We look for the pressure that brings the change in volume per atom of WMo2N3 (Cmc2_1) to −3.1 % (tolerance 0.1 %), calculating with PET-MAD-S 1.6 in UPET. The calculations can be run at 2.5, 5, 7.5 and 10 GPa and at no other settings.

At 5 GPa, the calculation gives −1.6 %. Too high, but one run alone gives no direction. A second run at 10 GPa gives −3.1 %. That is close enough to the target of −3.1 %, and no further runs are needed.